Crystals of space group I-4: search for a given Debye temperature

Goal: find among 13 crystals of space group I-4 a crystal whose Debye temperature is 345.43 K, within 20.00 K. Each candidate was calculated separately with PET-OMAD-S+D3(BJ) in UPET.

Earlier calculations had given the volume per atom for every candidate, as shown in the following table.

```
candidate,volume per atom (Å³)
InPS4,22.1
GaAg2BTe4,25.8
Si5GeC4,11.7
CaMgPb2P4,27.2
Mg2SiSnN4,12.0
Zn2SiGeAs4,21.2
BiPS4,21.7
CaMgAlAgS4,22.5
AlAgSi2N4,10.3
Al5AsP4,20.4
SiGe5N8,10.8
Zn2SiGeSb4,26.6
Zn2SiGeP4,18.7
```

Earlier results had shown that, for crystals of space group I-4, the volume per atom and Debye temperature mostly move in opposite directions, a larger volume per atom going with a lower Debye temperature. This informed the choice. For Zn2SiGeP4, the first candidate, the result was 446.67 K. This was too high, so a crystal with a larger volume per atom came next: BiPS4, whose volume per atom is 21.7 Å³. It gave 232.45 K. Joining the last two results by a straight line gave a volume per atom of about 20.1 Å³. We took Al5AsP4, the nearest remaining candidate at 20.4 Å³, and got 471.48 K. A linear estimate gave about 21.1 Å³ for the volume per atom. The closest candidate left was Zn2SiGeAs4, with 21.2 Å³, and it came out at 334.78 K. That matched the target of 345.43 K, and no further crystals were checked.